Goal: find, among 13 crystals that contain arsenic, a crystal whose minimum direct gap is 1.59 eV within 0.06 eV. Calculations use r2SCAN+D3(BJ) in GPAW 26.7.0, one candidate at a time. The geometries used here come from an earlier relaxation with PBEsol. Known mean atomic mass for all candidates:

```
candidate         mean atomic mass (u)
Al8AsP7 (R3)                        32
Al3AsP2 (Imm2)                      36
GaIn2AsP2 (Imm2)                    73
Al2InAsP2 (Imm2)                    51
Al3SbAs2 (I-4m2)                    59
AlGa7As5P3 (Cm)                     61
AlGa2As3 (Imm2)                     65
AlGa2AsP2 (P3m1)                    51
Al3SbAsP (Cm)                       51
In4SbAsP2 (Pmm2)                    90
In3As2P (P3m1)                      88
Mg3As2 (P-3m1)                      45
Al2SbAs (P3m1)                      63
```

For crystals that contain arsenic, past results show a higher mean atomic mass usually together with a smaller minimum direct gap. Candidates are picked accordingly.

1. The search starts with Al2SbAs, whose minimum direct gap comes out at 0.78 eV.
2. The result lies below the target, so the search moves to a lower mean atomic mass. Al3AsP2, at 36 u, gives 1.92 eV.
3. The linear estimate from the last two results is a mean atomic mass of about 44 u. Of the crystals left, Mg3As2, at 45 u, is nearest, and it gives 1.67 eV.
4. Above target, so the next pick is Al2InAsP2, whose mean atomic mass, 51 u, is higher. Result: 1.86 eV.
5. The result for Al2InAsP2 moved away from the target, against the rule of thumb, so mean atomic mass is not all that counts. The search goes on. With the value too high, Al3SbAs2 comes next for its higher mean atomic mass of 59 u, and it gives 1.62 eV.

That matches the target within tolerance, and the search ends with this crystal.